Which of 13 crystals that contain hafnium has a maximum zone-centre phonon frequency without LO shift of 198.1 cm⁻¹, within 20.0 cm⁻¹? To find out, we run MACE-MPA-0+D3(BJ) calculations in MACE, one candidate per run.

From earlier calculations we already know the mean nearest-neighbour distance of each candidate:

| candidate | mean nearest-neighbour distance (Å) |
|---|---|
| HfSe2 (CdI2 type) | 2.6673 |
| Sr2HfPbO6 (P4/mmm) | 2.2404 |
| HfTiPb2O6 (Amm2) | 2.0559 |
| Sc4ZrHfO10 (Amm2) | 2.0474 |
| NaHf2BiO6 (P4mm) | 2.1087 |
| HfMnIrGe (F-43m) | 2.6926 |
| ZrHf2SnS8 (I-42m) | 2.4784 |
| Zr2HfSnO8 (I-4) | 2.0470 |
| Zr3HfO8 (C222) | 2.0820 |
| Hf2Se3S (P3m1) | 2.6204 |
| HfGeO4 (P2_12_12) | 1.9208 |
| Zr3HfO8 (Pm) | 2.1104 |
| Hf2SeS3 (P3m1) | 2.5546 |

Earlier results for crystals that contain hafnium show that those with a larger mean nearest-neighbour distance mostly have a lower maximum zone-centre phonon frequency without LO shift, so we use that to choose. We start with HfGeO4, whose maximum zone-centre phonon frequency without LO shift comes out as 756.3 cm⁻¹. The value is too high. A crystal with a larger mean nearest-neighbour distance is taken next, Hf2SeS3 (2.5546 Å), and gives 326.6 cm⁻¹. The result exceeds the target, and the search turns to a larger mean nearest-neighbour distance. The choice is HfMnIrGe, at 2.6926 Å, which yields 198.3 cm⁻¹. So the search is over, since this crystal is the one being looked for.